The question here is at which share of Se replaced by Te the volume per atom of In2SeS (R3m) comes to 28.8 Å³, to within 0.1 Å³. Calculations with PET-MAD-S 1.6+D3(BJ) in UPET are used to find it. We are restricted here to a fixed set of settings, namely 0, 33.3, 66.7 and 100 %.

Our starting point is 66.7 %. There the result is 29.7 Å³. The value is above the target. With only one run we cannot yet tell the direction, so we try 0 % next, which gives 27.8 Å³. Fitting a straight line to the last two points, we expect the target at roughly 35 %. The closest available choice, 33.3 %, yields 28.8 Å³. With this, the target of 28.8 Å³ is met within the tolerance, and we stop.